I am searching for the biaxial strain in the (0001) plane that brings the maximum zone-centre phonon frequency without LO shift of SiGe3 (R3m) to 435.0 cm⁻¹, within 1.0 cm⁻¹. Each run is a Tersoff calculation in LAMMPS. My runs have to be done at one of -2.25, -1.5, -0.75 and 0 %.

First setting tried: -1.5 %. Result: 443.2 cm⁻¹. Above target. One run is not enough to choose a direction, so next is 0 %, giving 427.1 cm⁻¹.

Drawing a straight line through the last two points puts the target near -0.74 %. At -0.75 %, the nearest available, the result is 435.3 cm⁻¹. This is within tolerance, so the search ends after three runs.